We look for the shear strain between [001] and [110] at which AlRu (CsCl type) has a maximum zone-centre phonon frequency without LO shift of 343 cm⁻¹, within 2 cm⁻¹, using r2SCAN calculations in the unnamed code. Calculations are available only at the following settings: 0, +1.5, +3 and +4.5 %.

At +1.5 %, the result is 334 cm⁻¹.

The result falls short of the target. A second run at +3 %, needed to find the direction, yields 344 cm⁻¹.

Here the result meets the tolerance, and the search ends.

Between the runs, an interpolation places 343 cm⁻¹ at about +2.85 %.